The goal is the biaxial strain in the (010) plane that brings the mean nearest-neighbour distance of Ni3PtSi3Ge (Pm) to 2.3416 Å, with a tolerance of 0.0010 Å. The runs use PBEsol in VASP. We can run calculations only at 0, +1.5, +3 and +4.5 %.

A first run at 0 % returns 2.3176 Å.

The current result is too low, and stretching a crystal usually moves its atoms apart. The next run therefore uses +1.5 % and yields 2.3265 Å.

A straight line through the last two runs reaches the target at about +4.0 %. The nearest available setting is +4.5 %, which gives 2.3409 Å.

With the result inside the tolerance around the target of 2.3416 Å, the search finishes after three runs.